The goal here is to find the share of Ti replaced by Hf at which TiO2 (rutile) has a band gap of 4.2 eV, within 0.1 eV. We answer this with PBE0, using the unnamed plane-wave code. You may choose only among 0, 25, 50, 75 and 100 %, since no other settings can be run.

As a starting point, we take 50 %. The result is 4.8 eV.

The result lies too high. One point alone does not show the trend, so we add a run at 0 %, which yields 4.2 eV.

With this result close enough to 4.2 eV, the search ends after two runs.